The question for K2NaScF6 (P4/mmm) is which biaxial strain in the (110) plane gives a mean nearest-neighbour distance of 2.260 Å within 0.001 Å. Runs with PET-OMat-S in UPET settle it. Only the settings -0.8, 0, +0.8 and +1.6 % can be computed, and the search is restricted to them.

A first run at +0.8 % yields 2.253 Å. The value so far is too low. Since stretching a crystal usually moves its atoms apart, the next run moves to +1.6 %. It gives 2.260 Å. That meets the target of 2.260 Å within the tolerance. The search ends after two runs.